## Finding the right biaxial strain in the (111) plane for a chosen volume per atom in Sr (bcc)

The question here is which biaxial strain in the (111) plane brings the volume per atom of Sr (bcc) to 54.07 Å³, within 0.10 Å³. We answer it with r2SCAN calculations in GPAW. The choice is limited to the settings that can actually be calculated, namely -1.5, -0.75, 0, +0.75 and +1.5 %.

The search opens at 0 %, with a result of 55.48 Å³. With the current value too high, we can use a simple physical fact. Stretching a crystal usually gives it more volume. Following this, the search moves to −1.5 % and obtains 54.05 Å³.

This meets the target of 54.07 Å³ within the tolerance, so no further runs are needed. In all, the search took two runs. An interpolation between the runs suggests that exactly 54.07 Å³ would come at about −1.479 %.